### A wanted surface energy among films with (11-20) faces that contain arsenic

Which of 10 films with (11-20) faces that contain arsenic has a surface energy of 0.39 J/m², within 0.01 J/m²? The surface energy is calculated with MACE-MPA-0 in MACE, one candidate at a time.

The table below collects the mean nearest-neighbour distance for every candidate, as found in earlier calculations.

| candidate | crystal structure | film | mean nearest-neighbour distance (Å) |
|---|---|---|---|
| Cd2AsBr(11-20) | P3m1 | 8.3 Å | 2.70 |
| AlIn2As2P(11-20) | P3m1 | 6.3 Å | 2.50 |
| Al2GaAsP2(11-20) | P3m1 | 3.9 Å | 2.33 |
| AlGaSbAs(11-20) | R3m | 8.3 Å | 2.51 |
| Al4BiSbAs2(11-20) | R3m | 6.4 Å | 2.51 |
| Ga4SbAsP2(11-20) | R3m | 10.2 Å | 2.41 |
| RbPb2AsBr2(11-20) | P-6m2 | 6.4 Å | 3.14 |
| Al3In2Sb4As(11-20) | R3m | 8.9 Å | 2.65 |
| GaAl3As4(11-20) | R3m | 8.0 Å | 2.45 |
| Al4SbAs2P(11-20) | R3m | 6.1 Å | 2.43 |

For films with (11-20) faces that contain arsenic, earlier results suggest that mean nearest-neighbour distance and surface energy move in opposite directions: a larger mean nearest-neighbour distance usually means a lower surface energy. This is how the candidates are chosen. Candidate 1 is Al2GaAsP2(11-20). The calculation gives 0.66 J/m². Since the value lies above the target, we take Cd2AsBr(11-20), whose mean nearest-neighbour distance is larger at 2.70 Å. Its result is 0.23 J/m². The value falls short, so the next choice is GaAl3As4(11-20), with a smaller mean nearest-neighbour distance of 2.45 Å. It comes out at 0.63 J/m². A linear estimate through the last two points gives a mean nearest-neighbour distance of about 2.60 Å. The remaining crystal closest to that is Al3In2Sb4As(11-20), at 2.65 Å. It comes out at 0.40 J/m². That matches the target 0.39 J/m² within the tolerance, and the search ends after four runs.